The question is which of 11 crystals that contain tantalum has a formation energy of -0.6388 eV/atom, within 0.1000 eV/atom. The formation energy is calculated with PBEsol in VASP 6.6.1, one candidate at a time. Based on earlier calculations, the candidates have the following volume per atom:

```
candidate          volume per atom (Å³)
Ta6PtRh (P4/mmm)                   16.8
TaNbCN (P6_3mc)                    11.0
Li2ScTa (Pmm2)                     18.6
Ta2Al3Co (R-3m)                    14.4
Sr3Ta2O8 (R-3m)                    15.6
Ta2WMoN4 (Pmm2)                    10.3
Ba2TaRuO6 (Fm-3m)                  13.1
TaAlO4 (I-4m2)                     11.5
TaNb7P8 (P2/m)                     15.9
TaNbW2Si8 (P-1)                    13.9
TiTaVC3 (Imm2)                      9.9
```

Earlier results for crystals that contain tantalum show that those with a larger volume per atom mostly have a higher formation energy, which helps guide the choice.

A first run on TaAlO4 yields -2.9638 eV/atom. To bring the value up, Ta6PtRh is next, as its volume per atom is larger (16.8 Å³). The result is -0.1673 eV/atom. Based on a straight line through the previous two results, a volume per atom of about 15.9 Å³ should do it. That makes TaNb7P8 (15.9 Å³) the best choice left, and it gives -0.6728 eV/atom. This crystal matches -0.6388 eV/atom within tolerance, which ends the search.